# Minimum direct gap of ZrSnSe2S2 (C2) as a function of strain along [010] under uniaxial stress

The aim is the strain along [010] under uniaxial stress giving ZrSnSe2S2 (C2) a minimum direct gap of 1.062 eV, within 0.004 eV, found by PBE calculations in VASP 6.6.1. The computed data cover only the settings -3, -1.5, 0, +1.5 and +3 %.

The first run, at 0 %, gives 1.030 eV.

As the value is too low and the trend unknown, a second run at −1.5 % yields 1.052 eV.

Continuing in the same direction to −3 % gives 1.070 eV.

The target of 1.062 eV falls between the results of the neighbouring settings −3 % and −1.5 %, and the search ends without a setting that meets it. Linear interpolation suggests about −2.3 %. Of the two, −3 % is closer, with 1.070 eV.